The task is to find the biaxial strain in the (10-10) plane at which Ga4InAs2P3 (R3m) has a density of 4.63 g/cm³, within 0.01 g/cm³. Calculations with GFN1-xTB, run in tblite 0.8.0, provide the answer. The available runs cover -2, -1, 0, +1 and +2 % and nothing in between.

At 0 %, the first calculation yields 4.51 g/cm³. It is known that stretching a crystal usually lowers its density. With the current value too low, the search moves to -1 % and obtains 4.57 g/cm³. The last two results, joined by a straight line, suggest about -2.0 %. At -2 %, the nearest setting on offer, the value is 4.63 g/cm³. This result falls inside the tolerance, and the search stops here.

Listed below, in order of execution, are the runs that the text has just walked through.

```
strain (%)  density (g/cm³)
0                      4.51
-1                     4.57
-2                     4.63
```